**Setting the volume per atom of Ta2O5 (Pmmm) by pressure**

The aim is to find the pressure at which Ta2O5 (Pmmm) has a volume per atom of 12.92 Å³ to within 0.02 Å³, using PBEsol in the unnamed plane-wave code. Only -1, 0, 0.3, 0.7, 1.5, 3, 5 and 7.5 GPa can be used as settings for the runs.

Starting at 0 GPa, we obtain 13.02 Å³. Because pressure lowers the volume per atom, a result that is too high calls for a move towards 3 GPa. That run gives 12.84 Å³. The last two points, joined by a straight line, meet the target at about 1.67 GPa. We used 1.5 GPa, the nearest setting, which gives 12.92 Å³. This is close enough to 12.92 Å³, and the search ends after three runs.